### Target formation energy search in crystals that contain titanium

Goal: among 9 crystals that contain titanium, find one with a formation energy of -3.24 eV/atom within 0.10 eV/atom. Each candidate is calculated in turn with PBEsol using VASP.

Earlier calculations give the mean nearest-neighbour distance of each candidate:

```json
[
  {"candidate": "TiPbSO2", "structure": "Pmm2", "mean nearest-neighbour distance (Å)": 2.11},
  {"candidate": "TiMoSi4", "structure": "C2/m", "mean nearest-neighbour distance (Å)": 2.61},
  {"candidate": "Hf2TiNbO8", "structure": "Cmmm", "mean nearest-neighbour distance (Å)": 2.01},
  {"candidate": "Ti2ZnPd", "structure": "P4/mmm", "mean nearest-neighbour distance (Å)": 2.70},
  {"candidate": "Sr2TiSnO6", "structure": "Fm-3m", "mean nearest-neighbour distance (Å)": 2.13},
  {"candidate": "TiTa2VC4", "structure": "P2/m", "mean nearest-neighbour distance (Å)": 2.15},
  {"candidate": "Ba2SrZrTi2O9", "structure": "P-3m1", "mean nearest-neighbour distance (Å)": 2.14},
  {"candidate": "Mg2ZrTiO6", "structure": "R3", "mean nearest-neighbour distance (Å)": 1.99},
  {"candidate": "TiMoN", "structure": "P2_1/c", "mean nearest-neighbour distance (Å)": 2.02}
]
```

The choice is guided by earlier results for crystals that contain titanium: where the mean nearest-neighbour distance is larger, the formation energy is mostly higher too. The first candidate is TiMoSi4, and its formation energy comes out as -0.56 eV/atom. That is too high, so a crystal with a smaller mean nearest-neighbour distance is next: Hf2TiNbO8, whose mean nearest-neighbour distance is 2.01 Å. It gives -3.23 eV/atom. This crystal is the one sought, matching -3.24 eV/atom. The search ends after two runs.